## The formation energy of crystals that contain titanium and how to select by it

We want to find, among 8 crystals that contain titanium, a crystal with a formation energy of -1.538 eV/atom, allowing 0.030 eV/atom either way. The formation energy is calculated one candidate after another with PBE in VASP. Earlier calculations give the mean nearest-neighbour distance of each candidate, as listed in the table below.

<table>
<tr><th>candidate</th><th>mean nearest-neighbour distance (Å)</th></tr>
<tr><td>CsTiSeO (Pmm2)</td><td>2.3479</td></tr>
<tr><td>Hf3TiN4 (Pm-3m)</td><td>2.2397</td></tr>
<tr><td>LaYTi2O6 (P4/mmm)</td><td>2.1121</td></tr>
<tr><td>Ti4AlCN4 (R3m)</td><td>2.1109</td></tr>
<tr><td>Ti2NiCu3W2 (I4mm)</td><td>2.5800</td></tr>
<tr><td>Hf6TiC7 (R-3m)</td><td>2.2979</td></tr>
<tr><td>Ti2InS3 (P-3m1)</td><td>2.6098</td></tr>
<tr><td>ZrTiCrN3 (P3m1)</td><td>2.1426</td></tr>
</table>

Earlier results for crystals that contain titanium show that those with a larger mean nearest-neighbour distance mostly have a higher formation energy, and we use this to guide the choice among the candidates.

1. The first candidate is Hf3TiN4, and its formation energy comes out as -1.738 eV/atom.
2. We are below the target and therefore move to a larger mean nearest-neighbour distance. For CsTiSeO, at 2.3479 Å, we find -1.534 eV/atom.

The result meets the condition, so this is the crystal sought, found after two runs.